The aim is to find, among 8 crystals with the half-Heusler structure, one whose longitudinal speed of sound comes to 4.9 km/s, within 0.1 km/s. I ran PET-OMAD-S in UPET 0.3.1 for one candidate at a time. Here are the candidates with their volume per atom, as found in earlier calculations:

```
candidate  volume per atom (Å³)
CaAuSb                    25.10
LiZnSb                    20.79
LiZnN                      9.53
LuNiSb                    19.89
NbFeBi                    18.06
LiZnAs                    16.93
LiZnP                     15.20
LiCdP                     18.34
```

Earlier results show that, among crystals with the half-Heusler structure, a larger volume per atom mostly goes with a lower longitudinal speed of sound. This guided which candidate I tried next.

The first candidate was LiZnSb. Its longitudinal speed of sound came out as 4.1 km/s. Too low. I picked NbFeBi next, with a smaller volume per atom of 18.06 Å³, and obtained 4.6 km/s. A linear estimate from the last two results points to a volume per atom of about 16.42 Å³. Among those left, LiZnAs with 16.93 Å³ comes closest, and its result was 4.8 km/s. With this result within the tolerance, the search is over after three runs, and this is the crystal I was after.